Candidates: 8 crystals of space group I-42d. Target: an effective hole mass of 0.209 mₑ, within 0.006 mₑ. Method r2SCAN+rVV10, code VASP 6.6.1, one candidate per run. Geometries were taken from a prior relaxation with PBEsol.

Candidates and their band gap, from prior calculations:

| candidate | band gap (eV) |
|---|---|
| ZnGeP2 | 1.4 |
| AlAgTe2 | 1.7 |
| CdGeP2 | 1.3 |
| MgGeP2 | 1.6 |
| GaAgTe2 | 0.7 |
| GaAlSb2 | 1.1 |
| GaAlP2 | 1.9 |
| AgInTe2 | 0.5 |

Among crystals of space group I-42d, a larger band gap mostly goes with a larger effective hole mass, according to earlier results. The search uses this. First calculated: GaAlP2, at 0.295 mₑ. The result exceeds the target. Next is a crystal with a smaller band gap, CdGeP2 (1.3 eV), which gives 0.188 mₑ. From the last two points, a linear estimate points to a band gap of roughly 1.4 eV. ZnGeP2, with 1.4 eV, is the nearest candidate left. Its result is 0.208 mₑ. This is the crystal that was looked for, after three runs.